**A search among crystals that contain aluminium for a given band gap**

The band gap of 9 crystals that contain aluminium is not yet known. One with 2.959 eV, within 0.100 eV, is wanted. They are calculated one at a time with vdW-DF3-opt2 in Quantum ESPRESSO 7.5. Earlier calculations give the mean nearest-neighbour distance for each candidate. They are listed below.

| candidate | structure | mean nearest-neighbour distance (Å) |
|---|---|---|
| ScAl2B3N6 | P31m | 1.6602 |
| AlGaBiP | P3m1 | 2.4792 |
| AlInP2 | Pmn2_1 | 2.4175 |
| AlRu | CsCl type | 2.5882 |
| AlCu5Au2 | I4/mmm | 2.5538 |
| AlSbO3 | R3m | 1.9086 |
| Al3Ga2InN6 | P3m1 | 1.9309 |
| AlBiO3 | R3c | 1.9846 |
| AlWS4 | C2/m | 2.3333 |

Earlier results for crystals that contain aluminium show that a larger mean nearest-neighbour distance mostly goes with a smaller band gap. This guides the choice among the candidates.

The first calculation, for AlWS4, gives 0.000 eV. The result is below the target, so a crystal with a smaller mean nearest-neighbour distance comes next. This is ScAl2B3N6, with 1.6602 Å. Its result is 3.565 eV. The result is above the target, so a crystal with a larger mean nearest-neighbour distance comes next. This is AlSbO3, with 1.9086 Å. Its result is 2.942 eV. This crystal meets the target of 2.959 eV. The search stops here.